## Screening crystals that contain boron by elastic constant C13

Which of 12 crystals that contain boron has an elastic constant C13 of 63.2 GPa, within 3.0 GPa? You calculate the elastic constant C13 for one candidate at a time with PET-MAD-S 1.6 in UPET. The table below lists the formation energy of each candidate, taken from earlier calculations.

```
candidate         formation energy (eV/atom)
MgTiB4 (P6/mmm)                       -0.648
AlInB2P4 (R3m)                        -0.149
GePbB12 (P4/mmm)                       0.221
NbZn2BAs4 (I-4)                       -0.038
CaPdBN (P4/nmm)                       -1.063
GaB4N5 (R3m)                          -0.936
Ga2BSb2As (P3m1)                      -0.032
BSbAsP (R3m)                           0.025
Al5B2As5P2 (R3m)                      -0.337
TiNbB (P3m1)                          -0.320
MoB2 (P6/mmm)                         -0.283
InB4N5 (R3m)                          -0.593
```

We pick candidates with a simple rule that holds for crystals that contain boron: a higher formation energy usually comes with a lower elastic constant C13.

The search begins with TiNbB. The calculation yields an elastic constant C13 of 68.1 GPa.

That is too high, so the next candidate has a higher formation energy: MoB2, with -0.283 eV/atom. It gives 153.2 GPa.

The result for MoB2 moves away from the target, against the rule of thumb, so the formation energy is not all that counts. The search continues. To bring the value down, you take BSbAsP, with a higher formation energy (0.025 eV/atom), and obtain 6.4 GPa.

Joining the last two results by a straight line, you expect the target at a formation energy of about -0.094 eV/atom. You pick AlInB2P4, at -0.149 eV/atom, and get 61.7 GPa.

The value is close enough to 63.2 GPa, so this crystal is the answer.